### Worked example: tuning the volume per atom of ScAlO3 (R32) through the strain along [0001] under uniaxial stress

The task in this exercise is to find the strain along [0001] under uniaxial stress that brings the volume per atom of ScAlO3 (R32) to 10.086 Å³, to within 0.005 Å³, using PET-OMAD-S as implemented in UPET 0.3.1. Calculations are available only at the following settings: 0, +0.5, +1 and +1.5 %.

We begin at 0 % and obtain 10.041 Å³. So far the result is too low. We know that stretching a crystal usually gives it more volume. Following that, the next run uses +0.5 % and yields 10.070 Å³. Fitting a straight line to the last two results puts the target at roughly +0.78 %. Running at +1 %, the nearest setting, gives 10.096 Å³. The settings +0.5 % and +1 % are neighbours, and the target of 10.086 Å³ lies between their results, yet neither result is close enough. The nearer one is +1 %, with 10.096 Å³. A straight line between the two results reaches the target at about +0.81 %.

Each run described so far appears in the following table, in order of execution.

| strain (%) | volume per atom (Å³) |
|---|---|
| 0 | 10.041 |
| 0.5 | 10.070 |
| 1 | 10.096 |